Target for Hf3NbO8 (Cmmm): a density of 9.66 g/cm³, within 0.01 g/cm³. I change the strain along [010] under uniaxial stress and calculate each setting with PBEsol in the unnamed code. Runs are possible at 0, +1.5, +3 and +4.5 % and at no other setting.

First setting tried: 0 %. Result: 9.92 g/cm³.

Result is too high. From physics, stretching a crystal usually lowers its density. Next I ran +1.5 %, and it gave 9.83 g/cm³.

The linear estimate from the last two runs is about +4.3 %. I used +4.5 %, the closest setting, and got 9.66 g/cm³.

Close enough to 9.66 g/cm³. Search done.